This section concerns the biaxial strain in the (001) plane needed for the density of CsF (rock salt) to reach 4.46 g/cm³, within a tolerance of 0.01 g/cm³. I ran r2SCAN calculations in GPAW at successive settings. Calculations can be carried out only at the following settings: 0, +0.75, +1.5 and +2.25 %.

My first run used +1.5 % and gave a value of 4.50 g/cm³.

It is known that stretching a crystal usually lowers its density. As my value so far was too high, I moved to +2.25 %, where the calculation gave 4.45 g/cm³. This is close enough to 4.46 g/cm³ to fall within the tolerance, so no further runs were needed.